## GeBi2Te4 (R-3m): setting the maximum zone-centre phonon frequency without LO shift by biaxial strain in the (0001) plane

Target: a maximum zone-centre phonon frequency without LO shift of 143.1 cm⁻¹ ± 0.5 cm⁻¹ for GeBi2Te4 (R-3m), by adjusting the biaxial strain in the (0001) plane. Calculations: rVV10, the unnamed code. Runs are only possible at the settings -3, -2, -1 and 0 %.

We start at −2 % and obtain 146.1 cm⁻¹.

That is too high, and one run does not show which way to go, so a second run is made at −1 %. It gives 143.0 cm⁻¹.

That is close enough to the target of 143.1 cm⁻¹, and no further runs are needed.